This part of the data set records a search for the thickness of a film with (001) faces that brings the mean nearest-neighbour distance of W3Si4Ge2 (C2/m) to 2.569 Å, to within 0.003 Å, using calculations with PBEsol in VASP. Runs can be carried out at 4.5, 9, 13.5 and 18 Å and at no other settings.

Starting at 9 Å, the value obtained is 2.539 Å. The value is below the target. Since one run alone does not tell in which direction to go, a second one follows at 4.5 Å, giving 2.500 Å. That step moved away from the target. The search therefore turns to the other side, and the run at 13.5 Å yields 2.558 Å. Moving in the same direction as before, since the previous step fell short, the next run at 18 Å yields 2.568 Å. The result falls within the tolerance around the target 2.569 Å, which ended the search after four runs.